**Pressure as a means of setting the volume per atom of HfNb2N3 (P2/m)**

At which pressure does the volume per atom of HfNb2N3 (P2/m) come to 10.52 Å³, to within 0.02 Å³? Calculations with r2SCAN in VASP 6.6.1 are used to answer this. Calculations are available only at the following settings: 0, 5, 10 and 15 GPa.

The first run, at 0 GPa, gives 11.00 Å³. So far the result is too high. It is known that pressure lowers the volume per atom. The search therefore moves to 5 GPa, which yields 10.83 Å³. From the last two runs, a linear estimate puts the target at about 14.1 GPa. Of the settings available, 15 GPa lies closest, and there the result is 10.52 Å³. This lies within the tolerance around the target of 10.52 Å³, and the search ends after three runs.